The aim is a mean nearest-neighbour distance of 2.5593 Å for ZrHfS4 (single layer), within 0.0020 Å, by changing the biaxial strain in its plane. Each setting was calculated with r2SCAN, using VASP. Since the calculations can only be done at 0, +1.5, +3 and +6 %, the question really comes down to which of these settings gets closest.

At +6 %, the starting point, the result is 2.5963 Å. The current result is too high, and stretching a crystal usually moves its atoms apart. Putting those two together, the next setting to try was +1.5 %. It gave 2.5601 Å. That is within the tolerance, so the search stops here.